Which of 11 crystals of space group P2/m has a net spin moment per atom of 1.281 μB, within 0.070 μB? To find out, we calculate the net spin moment per atom of one candidate after another with PBEsol in Quantum ESPRESSO. The following table lists the mean nearest-neighbour distance of each candidate, taken from earlier calculations.

```
candidate  mean nearest-neighbour distance (Å)
MnCr3Se4                                 2.573
Co5Pt                                    2.455
FeNi2                                    2.443
FeNiPd2                                  2.606
Li2TiCoO4                                1.979
Li2TiNiS4                                2.362
FeCo2Ni                                  2.461
MnCr3Te4                                 2.772
Mn3FeF8                                  2.048
MnCr3S4                                  2.372
Ni2PdPt                                  2.594
```

Among crystals of space group P2/m, a larger mean nearest-neighbour distance has mostly gone together with a larger net spin moment per atom in earlier results. The search uses this as a guide. A first calculation, for Li2TiCoO4, yields 0.124 μB. Since the value is too low, the next candidate is MnCr3S4, with a larger mean nearest-neighbour distance of 2.372 Å. Its result is 1.272 μB. This crystal is the one sought, and the search ends with two runs in total.